Goal: find the biaxial strain in the (001) plane at which WMoSi3Ge (P4mm) has a density of 8.380 g/cm³, within 0.030 g/cm³. We use LDA calculations in VASP 6.6.1. Values are available at 0, +1.2, +2.4 and +3.6 %. Other settings have no entries.

First run: at 0 %, 8.903 g/cm³.

Because stretching a crystal usually lowers its density, a value that is too high calls for a move to +2.4 %. The run with +2.4 % gives 8.566 g/cm³.

Drawing a straight line through the last two results puts the target near +3.7 %. The closest setting we can use is +3.6 %. The result is 8.400 g/cm³.

The target is met within the tolerance. The search ends after three runs.